## Matching a target density within crystals of space group Pnma

We are looking for a crystal among 9 crystals of space group Pnma with a density of 7.152 g/cm³, give or take 0.200 g/cm³. Each candidate is calculated in turn with PBEsol in VASP.

For each candidate the mean atomic mass is already available:

```
candidate  mean atomic mass (u)
Ca2SiO4                      25
GeSe                         76
K2ZrO3                       36
Li3PO4                       14
GaInO3                       47
HfWC                        125
VS                           42
PdSi                         67
TiAl                         37
```

To choose among the candidates, we lean on earlier results for crystals of space group Pnma. In those, a higher mean atomic mass mostly came with a higher density.

Starting with PdSi, we get 7.680 g/cm³.

That is too high. The next candidate, VS, has a lower mean atomic mass (42 u) and gives 5.297 g/cm³.

The result is below the target, so we move to a higher mean atomic mass and try GaInO3, at 47 u. It gives 7.289 g/cm³.

So this crystal matches within the tolerance, and the search stops here.